# Locating the wanted formation energy among crystals that contain silicon

Goal: a formation energy of -0.72 eV/atom, within 0.10 eV/atom, among 11 crystals that contain silicon. One candidate per run, calculated with SevenNet-0 in SevenNet.

Known mean atomic mass for all candidates:

| candidate | mean atomic mass (u) |
|---|---|
| Y2Si2O7 (P2_1/m) | 31 |
| Ni2Pd2SiGe3 (Pm) | 72 |
| Mg2SiGeO6 (Cm) | 25 |
| SiO2 (C2/c) | 20 |
| CoCuW8Si2 (P422) | 137 |
| CoNiSiGe (P4mm) | 55 |
| WSiC2 (Pmc2_1) | 59 |
| NiPtIr2Si4 (Pm) | 94 |
| SnSiO4 (C2/m) | 35 |
| Cu2HgSiTe3S (Cm) | 96 |
| SiGe11 (P3m1) | 69 |

Within crystals that contain silicon, candidates with a higher mean atomic mass have mostly shown a higher formation energy in earlier results, which directs the selection.

The first candidate is Y2Si2O7, with a formation energy of -3.26 eV/atom. Since the value is too low, the next candidate is Cu2HgSiTe3S, whose mean atomic mass is higher (96 u). Result: -0.19 eV/atom. A straight line through the last two results puts the target at a mean atomic mass of about 85 u. Of the remaining candidates, NiPtIr2Si4 comes nearest (94 u) and gives -0.68 eV/atom. This crystal is the one sought, and the search ends.